Effect of pressure on the lattice parameter c of VCo2MoSi2 (P-4m2)

At what pressure does the lattice parameter c of VCo2MoSi2 (P-4m2) come to 5.436 Å, within 0.003 Å? Calculations with PBE in VASP answer this. The runs are restricted to 0, 1.5, 3, 4.5 and 6 GPa.

Run one, at 0 GPa, gives 5.487 Å. It is known that pressure usually shortens the lattice parameters. As the value obtained so far is too high, 3 GPa is chosen next and yields 5.461 Å. A straight line through the last two runs reaches the target at about 5.9 GPa, and the nearest available setting, 6 GPa, gives 5.436 Å. The target of 5.436 Å is thus met within the tolerance.